Which of 11 films with (11-20) faces has a surface energy of 0.519 J/m², within 0.090 J/m², is determined by calculating the surface energy of one candidate at a time with LDA in VASP. The candidates and their mean nearest-neighbour distance, known from earlier calculations, are as follows.

```
candidate,crystal structure,film,mean nearest-neighbour distance (Å)
ScZnAlO4(11-20),R3m,8.0 Å,1.8754
Ni2PdPtSi2(11-20),P3m1,7.7 Å,2.3160
AlGa4As3P2(11-20),R3m,5.9 Å,2.3727
Ti2CN(11-20),R-3m,7.5 Å,2.0290
LaNdO3(11-20),P3m1,3.8 Å,2.1836
TiS(11-20),WC type,8.0 Å,2.3879
In2SbP(11-20),P3m1,8.7 Å,2.5724
Al3BAs4(11-20),R3m,5.8 Å,2.2509
MgB2(11-20),P6/mmm,6.1 Å,1.8795
CsICl2(11-20),R-3m,6.0 Å,2.7572
BeSnAs2(11-20),R3m,3.9 Å,2.2776
```

Within films with (11-20) faces, earlier results associate a larger mean nearest-neighbour distance mostly with a lower surface energy, which guides the choice. The search begins with Ti2CN(11-20), which gives 3.681 J/m². The result is too high. The next candidate therefore has a larger mean nearest-neighbour distance: CsICl2(11-20), at 2.7572 Å, which gives 0.133 J/m². A straight line through the last two results places the target at a mean nearest-neighbour distance of about 2.6780 Å. Of the remaining candidates, In2SbP(11-20) comes closest, at 2.5724 Å, and gives 0.460 J/m². The result agrees with the target of 0.519 J/m² within the tolerance, and this crystal is therefore the one that was sought.